### A search among crystals that contain molybdenum for a chosen volume per atom

Of 16 crystals that contain molybdenum, the aim was to identify one with a volume per atom of 15.389 Å³, to within 0.200 Å³. The volume per atom was obtained with PBEsol in GPAW 26.7.0, candidate by candidate. For all candidates, the mean atomic mass had already been established. It is listed below.

```
candidate,structure,mean atomic mass (u)
ZrHfMoSi6,P2,59
WMoSi4,Cmme,65
TaNbMoC3,P3m1,68
ZrMoN2,P-3m1,54
WMo2,Cmmm,125
Ni6MoSn,Pmm2,71
ZrTiMo4N6,P-3m1,51
NaMo6Se8,R-3,82
Mo2As3P,Cm,75
WMoN2,P4/mmm,77
Ti2WMoSe2S2,P3m1,75
Ta2Mo3,C2/m,130
WMoSi4,Cmmm,65
Co6WMo,P4/mmm,79
ZnFeCuMo,P4mm,70
Ti2Mo3,C2/m,77
```

Earlier results for crystals that contain molybdenum showed that those with a higher mean atomic mass mostly had a larger volume per atom, and this guided the choice of candidates.

The search began with Ti2WMoSe2S2, which gave 15.160 Å³. Since the result was too low, the next candidate was chosen with a higher mean atomic mass. This was WMoN2 (77 u), which gave 9.933 Å³. With WMoN2, the value moved further from the target, against expectation. This indicated that other factors besides the mean atomic mass played a part, and the search continued. As the result lay below the target, Ta2Mo3 was taken next for its higher mean atomic mass of 130 u, and it gave 16.163 Å³. A straight line through the last two results gave about 123 u for the mean atomic mass at the target. The candidate left closest to this was WMo2, at 125 u, and it gave 15.441 Å³. This crystal therefore matched the target of 15.389 Å³, and the search was complete after four runs.